### A target maximum zone-centre phonon frequency without LO shift among crystals of two elements

Among 13 crystals of two elements, the aim is to find one with a maximum zone-centre phonon frequency without LO shift of 200.6 cm⁻¹, within 10.0 cm⁻¹. The maximum zone-centre phonon frequency without LO shift is calculated with r2SCAN+D4 in VASP 6.6.1, one candidate at a time.

The table below lists the mean nearest-neighbour distance for each candidate. These values come from earlier calculations.

\begin{tabular}{lr}
\hline
candidate & mean nearest-neighbour distance (Å) \\
\hline
AlP (wurtzite) & 2.360 \\
GaAs (zinc blende) & 2.443 \\
InN (zinc blende) & 2.161 \\
GaP (wurtzite) & 2.349 \\
InP (wurtzite) & 2.546 \\
MgAu (CsCl type) & 2.818 \\
SrMg (CsCl type) & 3.624 \\
Al2Au (antifluorite) & 2.592 \\
GaN (zinc blende) & 1.945 \\
NaBr (rock salt) & 2.946 \\
AuSb2 (fluorite) & 2.947 \\
ZnTe (zinc blende) & 2.636 \\
MgCl2 (R-3m) & 2.494 \\
\hline
\end{tabular}

Earlier results for crystals of two elements show that the mean nearest-neighbour distance and the maximum zone-centre phonon frequency without LO shift mostly move in opposite directions. This trend guides the choice of candidates.

InP is calculated first. The result is 336.4 cm⁻¹.

Since the result is too high, a candidate with a larger mean nearest-neighbour distance is chosen. AuSb2 has a mean nearest-neighbour distance of 2.947 Å and gives 99.5 cm⁻¹.

A linear estimate from the last two results places the target near a mean nearest-neighbour distance of 2.776 Å. The closest remaining candidate is MgAu, at 2.818 Å. Its result is 206.8 cm⁻¹.

This crystal meets the target of 200.6 cm⁻¹ within the tolerance. Three runs were needed in total.